The search covered 9 crystals that contain boron, and the aim was a formation energy of -0.4911 eV/atom, within 0.0400 eV/atom. The formation energy was obtained for each candidate in turn with PBE+D3(BJ) in VASP 6.6.1.

Values of the mean nearest-neighbour distance, known for each candidate from earlier work, are given in the table below.

| candidate | mean nearest-neighbour distance (Å) |
|---|---|
| GaBPN (P-6m2) | 1.85 |
| InB7N8 (Pmm2) | 1.50 |
| Ga2B3AsN4 (R3m) | 1.72 |
| InBAsN (P-6m2) | 2.01 |
| AlB5P3N3 (Amm2) | 1.62 |
| AlB5N6 (Amm2) | 1.47 |
| AlB3As4 (Imm2) | 2.01 |
| AlB3As2N2 (Imm2) | 1.77 |
| InB5P2N4 (P3m1) | 1.75 |

Among crystals that contain boron, a larger mean nearest-neighbour distance had mostly gone with a higher formation energy in earlier results. The choice of candidates followed this trend.

1. The first crystal calculated was AlB3As4. Its formation energy came out at 0.5591 eV/atom.
2. As the value was above the target, AlB5P3N3 was calculated next, having a smaller mean nearest-neighbour distance, 1.62 Å. It gave -0.1730 eV/atom.
3. Too high a value led to InB7N8, whose mean nearest-neighbour distance of 1.50 Å was smaller. The calculation gave -0.4910 eV/atom.

This result met the target of -0.4911 eV/atom within the tolerance, so the crystal sought had been identified after three runs.